The task is to find the biaxial strain in the (010) plane at which Al2Ga2InP5 (Imm2) has a minimum direct gap of 0.654 eV, within 0.040 eV, using LDA in VASP. Calculations are available only at the following settings: -3.6, -2.4, -1.2 and 0 %.

At 0 %, the first run yields 1.375 eV.

Because the first setting lay at the limit of the range and the value came out too high, only one side is left to search. The run at -1.2 % gives 1.210 eV.

Moving further in the same direction, the run at -2.4 % gives 0.953 eV.

A linear estimate from the last two runs points to about -3.8 %. The closest setting available is -3.6 %, which gives 0.660 eV.

The value falls inside the tolerance around the target, 0.654 eV, and the search ends.